The search covers 12 crystals of space group P3m1 that contain copper, and ends when a candidate with a density of states near the Fermi level of 0.25 states/eV per atom, within 0.02 states/eV per atom, is found. Each LAK calculation is done in VASP. These calculations start from structures that had already been relaxed with PBEsol. The candidates are listed below with their mean atomic mass, which is already known.

| candidate | mean atomic mass (u) |
|---|---|
| CuAgRu | 90.83 |
| CoCuAg | 76.78 |
| CuAgPdBi | 121.70 |
| InCuAgPd | 98.16 |
| Al3CoCu | 40.69 |
| CoCuPt | 105.85 |
| InNiCu | 79.02 |
| Al3NiCu | 40.64 |
| Al3CuPt | 67.91 |
| Al2GaCu2 | 50.16 |
| CuAgPt | 122.17 |
| CuAgPdSb | 99.90 |

Earlier results for crystals of space group P3m1 that contain copper show that those with a higher mean atomic mass mostly have a higher density of states near the Fermi level, which guides the choice of candidate.

1. The first calculation, for Al3NiCu, gives a density of states near the Fermi level of 0.19 states/eV per atom.
2. Since this lies below the target, the next candidate is Al2GaCu2, with a higher mean atomic mass of 50.16 u. It gives 0.25 states/eV per atom.

This is the crystal being sought, so the search ends here.